**Searching crystals that contain boron for a chosen Young's modulus**

Which of 12 crystals that contain boron has a Young's modulus of 243 GPa, within 20 GPa? We calculate the Young's modulus for one candidate at a time with PET-OMAD-S in UPET 0.3.1. Each candidate's formation energy, taken from earlier calculations:

```json
[
  {"candidate": "VMo2B6", "structure": "R-3m", "formation energy (eV/atom)": -0.4804},
  {"candidate": "Mg2HfB6", "structure": "R-3m", "formation energy (eV/atom)": -0.3975},
  {"candidate": "B4Sb3As", "structure": "P-43m", "formation energy (eV/atom)": 0.3013},
  {"candidate": "Al2InBSb4", "structure": "Pmm2", "formation energy (eV/atom)": 0.1056},
  {"candidate": "V2MoB6", "structure": "R-3m", "formation energy (eV/atom)": -0.6330},
  {"candidate": "Ga2BAs2P", "structure": "Imm2", "formation energy (eV/atom)": -0.1510},
  {"candidate": "ScAlGaBP4", "structure": "Pm", "formation energy (eV/atom)": -0.4075},
  {"candidate": "AlB2N3", "structure": "P3m1", "formation energy (eV/atom)": -1.0842},
  {"candidate": "InBAs2", "structure": "R3m", "formation energy (eV/atom)": 0.2547},
  {"candidate": "GaB2P3", "structure": "P3m1", "formation energy (eV/atom)": -0.2160},
  {"candidate": "GaIn4BAs6", "structure": "Cm", "formation energy (eV/atom)": -0.0519},
  {"candidate": "Al2BAs3", "structure": "P3m1", "formation energy (eV/atom)": -0.0991}
]
```

Earlier results on crystals that contain boron show formation energy and Young's modulus moving in opposite directions in most cases. So a higher formation energy points to a lower Young's modulus. ScAlGaBP4 is tried first. Its Young's modulus is 86 GPa. The value is too low. Next comes V2MoB6, whose formation energy is lower, at −0.6330 eV/atom. It gives 454 GPa. A linear estimate from the last two points gives a formation energy of about −0.5037 eV/atom. Of those left, VMo2B6 comes nearest, with −0.4804 eV/atom. It gives 448 GPa. This search found nothing. The target was 243 GPa. Read with the search rule, the results so far put the formation energy of the wanted crystal between −0.4804 eV/atom and −0.4075 eV/atom. No remaining candidate has a formation energy in that range. The nearest result was 86 GPa, for ScAlGaBP4.